Worked example: the thickness of a hydrogen-capped film with (110) faces at which SiGe (zinc blende) reaches a given ionisation energy

Here the thickness of a hydrogen-capped film with (110) faces is varied until the ionisation energy of SiGe (zinc blende) lies within 0.010 eV of 4.839 eV. Every run uses optB88-vdW and the program SIESTA. It should be borne in mind that the atomic positions and cell shapes come from a prior relaxation with r2SCAN. Runs are available at 5.9, 7.9, 9.8 and 11.8 Å only, so the answer must be sought among these settings.

Starting at 9.8 Å, the result is 4.646 eV. Too low so far. To learn which way the value moves, we add a run at 11.8 Å, which yields 4.605 eV. The last step went the wrong way, so the next run is on the other side, at 7.9 Å. It gives 4.711 eV. Since the last step helped without reaching the target, we carry on to 5.9 Å and find 4.840 eV. This meets the target of 4.839 eV within the tolerance, and the search ends after four runs.